Calculations with PBEsol in the unnamed code are used to determine the biaxial strain in the (001) plane at which SiGeO4 (Cmmm) attains an electronic permittivity of 3.899, to within 0.005. The search is confined to the settings -1.5, 0, +1.5 and +3 %, since these are the only ones at which a run can be made.

At 0 %, the starting point, the result is 3.928. The value so far lies above the target, but one run alone does not reveal the direction in which to move, so a second is made at −1.5 %, giving 3.896. This meets the target 3.899 within the tolerance, which concludes the search after two runs. If one interpolates between the runs, the value of exactly 3.899 corresponds to about −1.36 %.